## Which of the films with (11-20) faces has the desired ionisation energy?

The task is to find, among 11 films with (11-20) faces, one whose ionisation energy equals 4.70 eV to within 0.05 eV. Candidates are calculated one after another with PBEsol, using VASP 6.6.1. The atomic positions and cell shapes come from a prior relaxation at the r2SCAN level.

For each candidate, the band gap is already known from previous calculations:

| candidate | crystal structure | film | band gap (eV) |
|---|---|---|---|
| CsGeCl3(11-20) | R3m | 3.9 Å | 3.40 |
| Ge2SnTe2Se(11-20) | P3m1 | 6.3 Å | 0.68 |
| Si5Sn(11-20) | P3m1 | 8.0 Å, H-capped | 1.09 |
| Rb2PtC2(11-20) | P-3m1 | 11.0 Å | 0.81 |
| B2PN(11-20) | R3m | 7.2 Å | 0.17 |
| InGaZnO4(11-20) | R3m | 8.2 Å | 1.37 |
| Si2GeSn(11-20) | P3m1 | 8.2 Å, H-capped | 1.28 |
| MgO(11-20) | wurtzite | 8.3 Å | 3.06 |
| ScInN2(11-20) | P3m1 | 5.3 Å | 0.86 |
| Cd3Hg2Se2S3(11-20) | R3m | 8.6 Å | 1.10 |
| Y2ScAlO6(11-20) | P-6m2 | 7.1 Å | 3.21 |

Among films with (11-20) faces, previous calculations indicate that a larger band gap usually goes with a higher ionisation energy. This trend informs which candidate to examine next.

The first candidate is ScInN2(11-20), whose ionisation energy comes out as 4.43 eV.

The last result lies below the target, which points to a crystal with a larger band gap. Cd3Hg2Se2S3(11-20), at 1.10 eV, produces 5.68 eV.

With the value above the target, Si5Sn(11-20) is chosen for its smaller band gap of 1.09 eV. Its result is 4.66 eV.

With this value close to 4.70 eV, the search has found its crystal after three runs.